The aim is to find the biaxial strain in the (001) plane at which PrN (rock salt) has a volume per atom of 15.498 Å³, to within 0.020 Å³. I use PBEsol in VASP 6.6.1. The settings I can compute are limited to -0.5, 0, +0.5 and +1 %.

At 0 %, the result is 15.394 Å³. Result so far: too low. It is known that stretching a crystal usually gives it more volume, which points to +1 %. That run gives 15.601 Å³.

Drawing a straight line through the last two results puts the target near +0.50 %. At +0.5 %, the nearest setting, I obtain 15.498 Å³. That is within the tolerance, so the search ends here.